Locating the pressure that yields a desired mean nearest-neighbour distance for PdPb2 (I4/mcm)

We determine the pressure at which PdPb2 (I4/mcm) attains a mean nearest-neighbour distance of 2.9498 Å to within 0.0009 Å, using r2SCAN in VASP. No setting other than 0, 0.5, 1 and 1.5 GPa can be sampled.

At 0.5 GPa, the initial calculation yields 2.9616 Å. 1.5 GPa is chosen next because the value is too high and pressure usually brings the atoms closer together. This run gives 2.9497 Å.

This value falls inside the tolerance, which concludes the search. Exactly 2.9498 Å would follow at approximately 1.492 GPa, by interpolation between runs.